Identifying a crystal with a specified Young's modulus among crystals that contain lithium

Among 11 crystals that contain lithium, a crystal is sought whose Young's modulus lies within 4.0 GPa of 39.0 GPa. The Young's modulus is obtained candidate by candidate from SevenNet-0 calculations in SevenNet.

The candidates and their volumes per atom, as known from earlier calculations, are summarised below.

\begin{tabular}{lrr}
\hline
candidate & structure & volume per atom (Å³) \\
\hline
LiNbO3 & R-3c & 11.15 \\
Li2VGaO4 & P2/m & 9.40 \\
LiTaNbAgO6 & C2 & 13.65 \\
Li2TaNbO6 & Amm2 & 14.67 \\
Li3Cu & Cu3Au type & 15.19 \\
LiLaSb2 & P4/nmm & 26.67 \\
CaLi5 & P6/mmm & 23.80 \\
LiHgPO4 & Pnma & 12.63 \\
Li2TaNbSe6 & R3 & 22.72 \\
Li2MgAg & P4/mmm & 18.12 \\
Li4MgZnSiGeO8 & Pm & 10.88 \\
\hline
\end{tabular}

Within crystals that contain lithium, earlier results suggest that the Young's modulus is mostly lower where the volume per atom is larger. The candidates are chosen with this in mind.

The first candidate is Li4MgZnSiGeO8, whose Young's modulus comes out as 106.4 GPa.

As the value is too high, the search moved to a larger volume per atom, taking Li2MgAg (18.12 Å³). The outcome was 25.8 GPa.

A linear estimate from the last two results suggests a volume per atom of roughly 16.93 Å³. The closest remaining candidate is Li3Cu, with 15.19 Å³, whose calculation yielded 20.2 GPa.

Contrary to the guiding tendency, Li3Cu led away from the target, which suggests that factors other than volume per atom play a part. Further candidates are examined below. Because the result is too low, a candidate with a smaller volume per atom followed, namely LiHgPO4 with 12.63 Å³. The calculated value is 37.5 GPa.

The result matches the target of 39.0 GPa, so this is the crystal that was looked for.